The aim is to find the strain along [11-20] under uniaxial stress at which InAuO2 (R-3m) has a volume per atom of 14.75 Å³, to within 0.01 Å³. I use r2SCAN in VASP. The settings I can compute are limited to -3, -2, -1 and 0 %.

At 0 %, the result is 14.82 Å³. The value so far is too high. Since stretching a crystal usually gives it more volume, I moved to -2 %, which gives 14.68 Å³. From a straight line through the last two points, the target lies at roughly -1.0 %. I use -1 % and get 14.75 Å³. That is within the tolerance, so the search ends here.